Finding the biaxial strain in the (001) plane that gives Nb (bcc) a chosen product of resistivity and mean free path

We want the biaxial strain in the (001) plane that brings the product of resistivity and mean free path of Nb (bcc) to 4.05 ×10⁻¹⁶ Ω m², to within 0.01 ×10⁻¹⁶ Ω m². Calculations with r2SCAN in VASP 6.6.1 are used to find it. Runs are limited to 0, +0.8, +1.6 and +2.4 %, and no other setting can be chosen.

Our first setting is 0 %. The result is 3.95 ×10⁻¹⁶ Ω m².

Since the first run already sat at one end of the range and fell short, the search can only continue in one direction. The next run uses +1.6 % and returns 4.02 ×10⁻¹⁶ Ω m².

A straight line through the last two runs reaches the target at about +2.29 %. The nearest setting available is +2.4 %, which gives 4.05 ×10⁻¹⁶ Ω m².

The result is within the tolerance, which ends the search.